### Matching a wanted formation energy among crystals that contain scandium

Which of 12 crystals that contain scandium has a formation energy of −0.33 eV/atom, within 0.05 eV/atom? To answer this, the candidates are calculated one at a time with PET-OMat-S in UPET. The following table collects known values. It lists the mean nearest-neighbour distance of each candidate, as found in earlier calculations.

```
candidate,mean nearest-neighbour distance (Å)
ScAlGa4In2As8 (Pm),2.5197
YSc3GaN5 (R3m),2.2616
ScCoSn (Fmmm),2.6808
Sc2InN3 (P2_1/m),2.2504
ScAuSeS (R3m),2.6592
ScMn2S3 (Immm),2.5768
Li4ScNbN4 (P2/m),2.0500
YSc (R-3m),3.4068
ScAlGa2N4 (Pm),1.9446
Sc2AlInN4 (Cm),2.1704
ScTi4Ta (F-43m),2.8399
YScBN3 (Imm2),1.9322
```

For crystals that contain scandium, a larger mean nearest-neighbour distance mostly goes with a higher formation energy. The search uses this as a guide.

The search begins with YScBN3, which gives −0.83 eV/atom.

The value is too low. So the search moves to a larger mean nearest-neighbour distance. The next candidate is YSc3GaN5 (2.2616 Å), which gives −1.49 eV/atom.

The value for YSc3GaN5 does not follow the rule of thumb. It moved away from the target. Other factors besides the mean nearest-neighbour distance matter. The search continues. Being too low, the result leads to YSc, a candidate with a larger mean nearest-neighbour distance of 3.4068 Å. Its calculation gives 0.08 eV/atom.

Since this is too high, ScCoSn is chosen next. Its mean nearest-neighbour distance, 2.6808 Å, is smaller. It gives −0.29 eV/atom.

This crystal is the one sought. The search took four runs.